The aim here is to find the share of S replaced by Br at which the maximum gap near the Fermi level of BeS (zinc blende) reaches 2.711 eV, within 0.200 eV. This is done with calculations using r2SCAN in the unnamed code. Only a fixed set of settings is available for the runs, namely 0, 3.7, 6.25 and 12.5 %.

Starting at 6.25 %, the calculated value is 3.162 eV. So far the value is too high, and one run cannot tell which way to go. The second run, at 3.7 %, gives 3.579 eV.

The result is further from the target than before. The next run is therefore at 12.5 %, on the other side, and gives 2.318 eV. No setting gives a result within the tolerance. The settings 6.25 % and 12.5 % are next to each other, and the target of 2.711 eV falls between their results. Of the two, 12.5 % comes closest with 2.318 eV, and a linear interpolation places the target at roughly 9.6 %.